Calculations with PBE+D3(BJ) in CP2K 2026.2 are used to find the biaxial strain in the (0001) plane that gives SrSb2O6 (P-31m) a density of 5.18 g/cm³, with a tolerance of 0.01 g/cm³. Runs are available at -1.5, 0, +1.5 and +3 % and at no intermediate or further settings.

At 0 %, the first calculation gives 5.25 g/cm³.
The result so far is too high. Since stretching a crystal usually lowers its density, the next run used +1.5 %, which gave 5.18 g/cm³.
This is sufficiently close to the target of 5.18 g/cm³, so the search ends after two runs.